The task was to find the biaxial strain in the (0001) plane that brought the minimum direct gap of BiSbTe2S (R3m) to 0.436 eV, within 0.020 eV. Each run was an LDA calculation done in CP2K 2026.2. The structures used here came from an earlier relaxation with PBE+D3(BJ). We restricted ourselves to -2.4, -1.2, 0, +1.2 and +2.4 %, because no calculations could be carried out at any other setting.

At 0 %, the first calculation gave 0.533 eV. The result was too high. With only one point we could not know which way to go, so a second run at +1.2 % followed. It gave 0.446 eV. The value lay within the tolerance, and the search was complete after two runs.